Selecting a crystal by effective electron mass from crystals of three elements

Which of 12 crystals of three elements comes to an effective electron mass of 0.229 mₑ, within 0.020 mₑ? Calculations with PBE+D3 in VASP, made one candidate at a time, answer this. I took the structures from an earlier relaxation with PBEsol.

The minimum direct gap of each candidate is known from earlier calculations and is listed in the following table.

```
candidate          minimum direct gap (eV)
AlInS3 (R3c)                          1.80
Sr3AsCl3 (Pm-3m)                      1.55
Si2GeO6 (C2)                          4.91
Rb4HCl3 (P4/mmm)                      3.60
K2Na3Cl5 (I4/mmm)                     4.97
SnPI (Cm)                             0.57
AlGa5N6 (P3m1)                        2.18
Sr3SbCl3 (Pm-3m)                      1.56
Sr3NCl3 (Pm-3m)                       1.15
ZnSiN2 (R-3m)                         2.86
Zn2SeS (R3m)                          1.55
LaAlO3 (Imma)                         3.89
```

The choice was guided by earlier results for crystals of three elements, in which a larger minimum direct gap mostly came with a larger effective electron mass. I began with Sr3SbCl3, which gave 0.411 mₑ. As the result was above the target, the next candidate needed a smaller minimum direct gap. SnPI, with 0.57 eV, gave 0.233 mₑ. Its value matches the target of 0.229 mₑ within the tolerance, so this is the crystal I was looking for.